Setting the transverse strain of HfTi7Si8 (Pmmm) through the strain along [010] under uniaxial stress

The transverse strain of HfTi7Si8 (Pmmm) should reach -0.64 %, within 0.07 %. The strain along [010] under uniaxial stress needed for this is found from PET-MAD-S 1.6 calculations in UPET. Calculations are available only at the following settings: -1.6, -0.8, +0.8 and +1.6 %.

The run at -0.8 % comes first and gives 0.30 %.

Because a crystal that is stretched in one direction usually shrinks across it and the value so far is too high, +1.6 % is the setting to try next. It gives -0.68 %.

The value falls inside the tolerance around the target, -0.64 %, and the search ends.

Interpolation between the runs places exactly -0.64 % at about +1.502 %.